**Search over strain along [001] under uniaxial stress for a target mean nearest-neighbour distance in Ga5InN6 (Cm)**

For Ga5InN6 (Cm), we look for the strain along [001] under uniaxial stress that gives a mean nearest-neighbour distance of 1.9517 Å within 0.0005 Å, using LDA calculations in SIESTA. The setup permits runs at 0, +1, +2 and +3 %. No intermediate or further settings enter the calculation.

We start at +3 % and obtain 1.9544 Å. So far the value is too high. We know that stretching a crystal usually moves its atoms apart. The next run therefore uses +1 % and returns 1.9487 Å. A linear estimate from the last two runs places the target near +2.1 %. We run at +2 %, the closest setting available, and obtain 1.9519 Å. The value falls within the tolerance. We stop the search.

The following table records each run in the sequence in which it takes place.

```json
[
  {"strain (%)": 3, "mean nearest-neighbour distance (Å)": 1.9544},
  {"strain (%)": 1, "mean nearest-neighbour distance (Å)": 1.9487},
  {"strain (%)": 2, "mean nearest-neighbour distance (Å)": 1.9519}
]
```